Finding a crystal with a chosen maximum zone-centre phonon frequency without LO shift among crystals of three elements

Which of 13 crystals of three elements has a maximum zone-centre phonon frequency without LO shift of 499.4 cm⁻¹, within 20.0 cm⁻¹? To find out, the maximum zone-centre phonon frequency without LO shift was calculated for one candidate after another with LDA in CP2K. Earlier calculations give the mean nearest-neighbour distance for every candidate, as shown in the following table.

\begin{tabular}{lrr}
\hline
candidate & structure & mean nearest-neighbour distance (Å) \\
\hline
Ga3AlAs4 & P-4m2 & 2.4340 \\
ScIn3N4 & Pm-3m & 2.2933 \\
Cd2PI & R3m & 2.5760 \\
ScGaN2 & R-3m & 2.1485 \\
ZrGeTe & P4/nmm & 2.8229 \\
Sc2BN3 & P-3m1 & 2.0493 \\
In2SeS & R3m & 2.5671 \\
GePb6C & Pm & 2.5056 \\
MnNiSb & half-Heusler & 2.4994 \\
TiSnS4 & P-3m1 & 2.4700 \\
GaInSe2 & P-6m2 & 2.5237 \\
Al2SbAs & Pmn2\_1 & 2.4869 \\
ScBSe3 & I-4m2 & 2.2825 \\
\hline
\end{tabular}

In earlier results for crystals of three elements, the mean nearest-neighbour distance and the maximum zone-centre phonon frequency without LO shift mostly move in opposite directions, with a larger mean nearest-neighbour distance going with a lower maximum zone-centre phonon frequency without LO shift, and this guided the choice.

The calculation for ScBSe3, the first candidate, gives 607.9 cm⁻¹. Since the result is too high, I moved to Ga3AlAs4, whose mean nearest-neighbour distance is larger at 2.4340 Å, and this gives 384.8 cm⁻¹. A linear estimate based on the last two results suggests a mean nearest-neighbour distance of about 2.3562 Å. Of the remaining crystals, ScIn3N4 (2.2933 Å) lies nearest to this, and its result is 502.5 cm⁻¹. The result is within the tolerance of the target, which means this is the crystal being looked for. The search took three runs.